### Finding a crystal with a given ionisation energy among films that contain vanadium

We look for a crystal with an ionisation energy of 7.476 eV, within 0.090 eV, among 11 films that contain vanadium. Each candidate is calculated separately with PBE, using GPAW 26.7.0.

Previous calculations supply the band gap of all candidates, as shown in the table below.

```
candidate       crystal structure                   film  band gap (eV)
MgV2O6(010)                  C2/m                  6.9 Å            2.8
V4GaS8(001)                 F-43m                  4.9 Å            0.2
BiVO4(001)                 I4_1/a                  5.9 Å            2.6
VAlO4(100)                  I-4m2                  3.7 Å            2.8
TaVO5(010)                 P2_1/m                  7.5 Å            1.7
Na4VSbAs4(010)               I222                  7.0 Å            0.3
V2Sn3O10(001)                   –  8 Å, V at the surface            0.5
YVO4(001)                  I4_1/a                  8.5 Å            2.6
NaVO3(001)                   C2/c                  5.6 Å            3.1
VPO4(100)                     I-4                  5.2 Å            0.8
VCrO4(110)                 I4_1md                  4.6 Å            0.4
```

Among films that contain vanadium, a larger band gap has mostly gone together with a higher ionisation energy in earlier results, and the search uses this as a guide.

We begin with V2Sn3O10(001), for which the calculation gives 5.180 eV. Since the last result is too low, BiVO4(001) is chosen next for its larger band gap of 2.6 eV. The calculation gives 7.315 eV. To raise the value toward the target, we move to a larger band gap with MgV2O6(010), whose band gap is 2.8 eV. Its result is 7.529 eV. This is the crystal the search was looking for, so no further candidates need to be checked.